Candidates from a set of 11 crystals that contain tungsten are calculated in turn, with PET-OMat-S in UPET, until one has a formation energy within 0.02 eV/atom of -0.40 eV/atom.

Earlier calculations give the mean nearest-neighbour distance for every candidate. The values are as follows.

| candidate | structure | mean nearest-neighbour distance (Å) |
|---|---|---|
| Ta2Nb2WC5 | Imm2 | 2.21 |
| Ru2WMo | P4/mmm | 2.75 |
| NbW4 | I4/mmm | 2.76 |
| AlW3Mo2N6 | Cm | 2.11 |
| Ti3W | P2/m | 2.71 |
| WMo3N4 | P2/m | 2.18 |
| Ta2WMoSi8 | Cmm2 | 2.64 |
| HfVW2Si4 | Pm | 2.49 |
| Ni8W | I4/mmm | 2.51 |
| Nb6W | Fmmm | 2.81 |
| Cr3Ga2W3 | Pmm2 | 2.46 |

For crystals that contain tungsten, earlier results indicate that the formation energy is mostly higher where the mean nearest-neighbour distance is larger. This serves as a guide.

The first candidate is Nb6W. Its formation energy comes out as 0.00 eV/atom.

To bring the value down, a candidate with a smaller mean nearest-neighbour distance is taken: Cr3Ga2W3, at 2.46 Å. The result is 0.12 eV/atom.

Cr3Ga2W3 does not follow the expected trend, since its result lies further from the target. The mean nearest-neighbour distance is not the only influence. The search is continued. A value above the target calls for a smaller mean nearest-neighbour distance. The choice is AlW3Mo2N6, whose mean nearest-neighbour distance is 2.11 Å, and its result is -0.43 eV/atom.

Joining the last two results by a straight line gives a mean nearest-neighbour distance of about 2.13 Å for the target. WMo3N4, whose mean nearest-neighbour distance is 2.18 Å, is the nearest remaining choice and gives -0.44 eV/atom.

The value for WMo3N4 went against the rule of thumb, away from the target. This shows that the mean nearest-neighbour distance does not account for everything. The search carries on. A value below the target calls for a larger mean nearest-neighbour distance. The choice is Ta2Nb2WC5, whose mean nearest-neighbour distance is 2.21 Å, and its result is -0.41 eV/atom.

The search is complete. This crystal is the one that was looked for.